Finding the pressure at which SnS2 (P6_3mc) reaches a target reflectance at 589 nm

Which pressure gives SnS2 (P6_3mc) a reflectance at 589 nm of 23.88 %, to within 0.20 %? This is determined by calculations with r2SCAN+D3(BJ) (shifted to the DD-RSH-CAM gap) in VASP. The available settings are 0, 2, 4, 6 and 8 GPa, and runs at any other setting are not possible.

A first calculation at 6 GPa yields 25.35 %. This is above the target. One run does not show which way to go, so a second run is made at 4 GPa. It gives 24.39 %. From the last two runs, a linear estimate gives roughly 2.9 GPa. The closest setting that can be used is 2 GPa. It yields 23.23 %. The target, 23.88 %, lies between the results for 2 GPa and 4 GPa, which are adjacent settings. Both miss the tolerance. Closest: 4 GPa (24.39 %). A straight line between the two points gives about 3.1 GPa.